**Determination of the strain along [0001] under uniaxial stress that gives MgHgO2 (R-3m) a specified density**

For MgHgO2 (R-3m), the strain along [0001] under uniaxial stress is sought at which the density equals 7.69 g/cm³ within a tolerance of 0.01 g/cm³. The density is calculated with SevenNet-0 using SevenNet 0.13.0. Calculations are available only at -1.2, 0, +1.2 and +2.4 %.

Initially, a run is made at +2.4 %. It returns 7.57 g/cm³. The value obtained so far is too low. Since stretching a crystal usually lowers its density, the next setting is 0 %, which gives 7.66 g/cm³. A straight line through the two most recent results suggests the target near -0.8 %. The closest available setting is at -1.2 %, and there the value is 7.69 g/cm³. This is within the tolerance of the target, and the search ends here.